## Selecting among crystals of two elements by maximum zone-centre phonon frequency without LO shift

Using SevenNet-0 in SevenNet, we calculate the maximum zone-centre phonon frequency without LO shift of 10 crystals of two elements one by one until a value of 110.0 cm⁻¹, within 10.0 cm⁻¹, is found.

Values of mean nearest-neighbour distance for all candidates, known from earlier calculations, are collected in the table below.

| candidate | structure | mean nearest-neighbour distance (Å) |
|---|---|---|
| Fe3Si | Fm-3m | 2.43 |
| Si3Sn | P-4m2 | 2.43 |
| RuGe | CsCl type | 2.65 |
| ThPt3 | Cu3Au type | 3.00 |
| FeNi | CsCl type | 2.47 |
| Th2Cu | I4/mcm | 3.02 |
| MoB2 | P6_3/mmc | 1.94 |
| WP | WC type | 2.47 |
| NiMo | WC type | 2.65 |
| In4Au | Ccce | 2.87 |

Earlier results for crystals of two elements show that those with a larger mean nearest-neighbour distance mostly have a lower maximum zone-centre phonon frequency without LO shift. This guides the choice of candidates. As the first candidate, Si3Sn has a maximum zone-centre phonon frequency without LO shift of 413.1 cm⁻¹. Since the result exceeds the target, the next candidate has a larger mean nearest-neighbour distance. This is In4Au (2.87 Å), which gives 107.9 cm⁻¹. After two runs, the target is met by In4Au, with 107.9 cm⁻¹.